Runs with PBEsol in GPAW search for the share of Sb replaced by As that brings the formation energy of AlGa3Sb4 (Amm2) to −0.249 eV/atom, within 0.010 eV/atom. At 0, 25, 50, 75 and 100 % a run is possible, and at no other setting.

The first run, at 100 %, gives −0.336 eV/atom.

Already at an end of the range, the first run gave a value that is too low. That leaves settings on one side only. Next is 75 %, which gives −0.249 eV/atom. Here the search ends, since the result is within the tolerance.